For ScInSi2O7 (C2), the band gap depends on pressure. Which value gives 3.796 eV, within 0.020 eV? PBEsol calculations in Quantum ESPRESSO decide. We may pick from 0, 3, 6 and 12 GPa. No other setting can be run.

At 12 GPa, the first run gives 3.952 eV. The first run used the setting at one end of the range. Its result was too high. Only settings on one side remain, so 3 GPa comes next. It gives 3.745 eV.

Next comes a linear estimate. The last two runs point to about 5.2 GPa. At 6 GPa, the closest setting, the result is 3.829 eV. At this point the search stops. Neither 3 GPa nor 6 GPa is within the tolerance, although 3.796 eV lies between their results. The two are neighbours. Closest is 6 GPa, with 3.829 eV. Interpolating linearly gives about 4.8 GPa for the target.

Below, the same runs are shown as a table, from first to last.

```
pressure (GPa)  band gap (eV)
12                      3.952
3                       3.745
6                       3.829
```